### Target volume per atom: a search over crystals that contain iron

The aim is to find, among 9 crystals that contain iron, one with a volume per atom of 9.44 Å³ (tolerance 0.30 Å³). Each candidate is calculated in turn with PBE in VASP. Candidates and their mean atomic mass, known beforehand:

\begin{tabular}{lrr}
\hline
candidate & structure & mean atomic mass (u) \\
\hline
Mn4Fe8SiGe3 & R-3m & 57 \\
Ho3Fe4Ge4 & Immm & 92 \\
Fe3Se2S & P6\_3/mmc & 60 \\
Nb3V3ZnFe5 & R3m & 65 \\
V2FeB2 & Pmc2\_1 & 36 \\
FePtB2 & Amm2 & 68 \\
MnFe2Co3 & P4/mmm & 57 \\
Nb4Fe2C & Fd-3m & 71 \\
YFe4Ge2Sn4 & I-42m & 85 \\
\hline
\end{tabular}

Earlier results show that, for crystals that contain iron, the volume per atom is mostly larger when the mean atomic mass is higher. This guides which candidate comes next.

Starting with Mn4Fe8SiGe3, the volume per atom comes out as 11.37 Å³. Since the value is too high, we pick V2FeB2 with its lower mean atomic mass (36 u) and obtain 9.42 Å³. That matches 9.44 Å³ within tolerance, and this crystal is the one looked for, found after two runs.